Target in-plane stress for RuSb2 (Pnnm): search over biaxial strain in the (100) plane

Goal: an in-plane stress of 3.338 GPa for RuSb2 (Pnnm), within 0.400 GPa, by varying the biaxial strain in the (100) plane. All runs use PBEsol in VASP 6.6.1. Calculations can be run at -1.5, -0.75, +0.75 and +1.5 % and at no other settings.

The search starts at -0.75 % with a result of -1.803 GPa.

The value is too low, and more stretching needs more tensile stress. The next setting is therefore +0.75 %, with a result of 1.682 GPa.

The last two runs give a linear estimate of about +1.46 %, so the next run is at +1.5 %, the nearest available setting. It gives 3.273 GPa.

The tolerance is met, which completes the search after three runs.